At which thickness of a film with (010) faces does the mean nearest-neighbour distance of CuAuSn2 (Pnnm) reach 2.6034 Å, within 0.0010 Å? I answer this with LDA calculations in VASP. Keep in mind that the calculations cover just 3.6, 7.2, 10.8 and 14.4 Å. Values in between were not computed.

I start at 7.2 Å and get 2.6169 Å. The value is above the target. With a single run I cannot tell the direction, so I try 10.8 Å next and get 2.6198 Å. Since the last step went the wrong way, I go to the other side, to 3.6 Å, and obtain 2.6032 Å. This meets the target of 2.6034 Å within the tolerance, and the search stops.